Screening films that contain magnesium for a chosen surface energy

Out of 11 films that contain magnesium, we wanted the one whose surface energy is 2.13 J/m², give or take 0.06 J/m². Each candidate was calculated in turn with MACE-MPA-0+D3(BJ), using MACE.

Earlier calculations give the mean nearest-neighbour distance for every candidate, listed here:

| candidate | crystal structure | film | mean nearest-neighbour distance (Å) |
|---|---|---|---|
| MgZnCdTe3(10-10) | P6_3mc | 3.9 Å | 2.69 |
| MgSnO2(100) | P4/nmm | 9.3 Å | 2.06 |
| MgCdTe2(11-20) | P3m1 | 4.6 Å | 2.75 |
| MgO(11-20) | wurtzite | 6.6 Å | 1.94 |
| MgHgTeSe(11-20) | R3m | 13.5 Å | 2.66 |
| MgZnPI(11-20) | P3m1 | 8.5 Å | 2.41 |
| MgTe(11-20) | wurtzite | 20.5 Å | 2.76 |
| Mg4SiGe(101) | P4/mmm | 14.5 Å | 2.69 |
| MgGeN2(100) | Pna2_1 | 11.0 Å | 1.88 |
| MgZnSe2(11-20) | P3m1 | 4.1 Å | 2.42 |
| MgZn4O5(110) | I4/mmm | 8.5 Å | 2.13 |

The choice is guided by earlier results for films that contain magnesium: in those, a larger mean nearest-neighbour distance mostly came with a lower surface energy. Starting with MgZnCdTe3(10-10), the calculated surface energy is 0.33 J/m². The value is too low. Going to a smaller mean nearest-neighbour distance leads to MgGeN2(100) at 1.88 Å, which gives 2.10 J/m². This is close enough to the target of 2.13 J/m², so the search ends here, after two runs.